# Screening crystals of three elements for a target density

Using VASP 6.6.1 and r2SCAN, the density of 11 crystals of three elements is calculated candidate by candidate until one reaches 8.0 g/cm³ within 0.3 g/cm³.

Already available for each candidate is its mean atomic mass, as listed here.

| candidate | structure | mean atomic mass (u) |
|---|---|---|
| Zr6CN5 | C2/m | 52.45 |
| Cu3Pd3Sn2 | R-3m | 93.41 |
| Al3AsS3 | R3m | 36.01 |
| In2PTe | Imma | 97.05 |
| TiPdGe | P4/nmm | 75.64 |
| Hf2NbO6 | P-3m1 | 60.65 |
| Al7InAs8 | P-3m1 | 56.44 |
| K4NaCl5 | I4/m | 35.66 |
| Ti6AlSn | P-6m2 | 54.11 |
| BaInH3 | cubic perovskite | 51.03 |
| ZrSiO4 | P-3m1 | 30.55 |

For crystals of three elements, a higher mean atomic mass mostly goes with a higher density, as earlier results show. We use this to choose. To start, we take Cu3Pd3Sn2, which gives 10.3 g/cm³. To bring the value down, TiPdGe is calculated (mean atomic mass 75.64 u, lower): 7.9 g/cm³. This is the crystal we were looking for, so the search ends.